### Tuning the lattice thermal conductivity at 300 K of AlAs (zinc blende) by shear strain between [001] and [110]

We looked for the shear strain between [001] and [110] at which AlAs (zinc blende) has a lattice thermal conductivity at 300 K of 72.6 W/(m K), to within 0.2 W/(m K), using PBEsol in the unnamed plane-wave code. Runs were only possible at 0, +1.5, +3 and +4.5 %.

A first run was made at 0 % and gave 74.9 W/(m K). After the first run at the end of the range gave too high a value, the only settings left were on one side of it. We ran +3 % next. The result was 72.6 W/(m K). That result met the target of 72.6 W/(m K), and no further runs were made.